# Finding the biaxial strain in the (001) plane that gives TiTa2Al9 (Fmmm) a chosen volume per atom

For TiTa2Al9 (Fmmm), I searched for the biaxial strain in the (001) plane that gives a volume per atom of 15.865 Å³ within 0.020 Å³, using calculations with PBEsol in VASP 6.6.1. Runs were possible only at 0, +0.5, +1 and +1.5 %, so I had to choose from these values.

For a starting point I chose 0 %. This gave 15.592 Å³. Because stretching a crystal usually gives it more volume, and my value was too low, I tried +1 % next and obtained 15.865 Å³. The result is within the tolerance, which ended the search after two runs.